Solution: choosing among crystals that contain lithium by longitudinal speed of sound

Here the candidates are 11 crystals that contain lithium, and the target is a longitudinal speed of sound of 5.8 km/s within 0.1 km/s. We compute it with PBEsol in Quantum ESPRESSO 7.5 for one crystal at a time. Before starting, it helps to collect what earlier calculations tell us about the mean nearest-neighbour distance of each candidate:

| candidate | structure | mean nearest-neighbour distance (Å) |
|---|---|---|
| NaLiTaNbO6 | R3 | 1.9746 |
| LiRePb2O6 | Fm-3m | 2.0757 |
| LiSc | CsCl type | 2.9892 |
| Li2TiAl | Heusler | 2.6575 |
| Li2TaNbO6 | R-3 | 1.9816 |
| LiF | wurtzite | 1.8641 |
| LiInSi | half-Heusler | 2.6818 |
| Li3As | Fm-3m | 2.6317 |
| Li2Ag2BrCl3 | R3m | 2.6351 |
| KLiTe | P4/nmm | 3.0512 |
| LiAu3 | Cu3Au type | 2.8163 |

Previous results for crystals that contain lithium indicate that the longitudinal speed of sound is mostly lower when the mean nearest-neighbour distance is larger. That helps us choose among the candidates. We start with LiRePb2O6 and obtain 4.1 km/s. The result is below target, so LiF, with a smaller mean nearest-neighbour distance of 1.8641 Å, is next. It gives 6.1 km/s. From the last two results, a linear estimate gives a mean nearest-neighbour distance of about 1.8958 Å. Among the crystals not yet calculated, NaLiTaNbO6 is closest with 1.9746 Å. Its result is 5.8 km/s. This is the crystal that meets the target of 5.8 km/s, so the search is complete.